I look for a volume per atom of 24.98 Å³, within 0.70 Å³, among 12 crystals of two elements. Each candidate is calculated separately with HSE06 in VASP.

The table gives the known mean atomic mass of every candidate.

| candidate | structure | mean atomic mass (u) |
|---|---|---|
| CaSe | rock salt | 60 |
| NaLi7 | Im-3m | 9 |
| SnSb | rock salt | 120 |
| AlTe | rock salt | 77 |
| BeSe | zinc blende | 44 |
| SiC | P-3m1 | 20 |
| CaC2 | P4_2/mnm | 21 |
| Al3W | I4/mmm | 66 |
| ZnTe | wurtzite | 96 |
| BiTe | rock salt | 168 |
| MgB2 | P6/mmm | 15 |
| Al2Cu | I4/mcm | 39 |

I rely on a trend seen in earlier results for crystals of two elements: a higher mean atomic mass usually means a larger volume per atom. I start with SiC. Its volume per atom comes out at 10.57 Å³. Too low a result was obtained, and the next candidate, SnSb, was picked for its higher mean atomic mass of 120 u. Its result is 28.53 Å³. A linear estimate gives a mean atomic mass of about 100 u. Among the remaining candidates, ZnTe is closest with 96 u. It gives 28.99 Å³. ZnTe went the wrong way, contrary to the rule of thumb. The mean atomic mass does not decide everything. The search goes on. Because the last result is too high, the search moves to a crystal with a lower mean atomic mass, namely Al3W (66 u). The result is 14.91 Å³. Linear estimate: the target lies near a mean atomic mass of 87 u. The closest remaining candidate is AlTe (77 u), which gives 24.51 Å³. So this is the one, and I stop here.